# Finding the share of P replaced by Te that gives RuPSe (P2_1/c) a chosen lattice parameter c

For RuPSe (P2_1/c), we look for the share of P replaced by Te that gives a lattice parameter c of 6.110 Å, to within 0.006 Å. Each run is an r2SCAN+D3(BJ)-ATM calculation in the unnamed code. We can carry out runs at 0, 8.33, 12.5 and 25 % and at no other settings.

Starting at 12.5 %, we find 6.054 Å. The value is too low, but from one run we cannot tell the direction. So we try 25 %, which gives 6.110 Å. That is close enough to the target of 6.110 Å, so we stop.